Using PBE+D3(BJ) in VASP 6.6.1, I vary the pressure until the lattice parameter c of InBN2 (R3) is 19.133 Å to within 0.080 Å. Runs are possible at 0, 2.5, 5 and 10 GPa and at no other setting.

I started at 0 GPa and got 19.635 Å. The current value is too high, and pressure usually shortens the lattice parameters. That points me to 5 GPa, which came out at 18.692 Å.

By a straight line through the last two results, the target lies at about 2.7 GPa. I ran the nearest setting, 2.5 GPa, and got 19.104 Å. That matches 19.133 Å within tolerance. Done.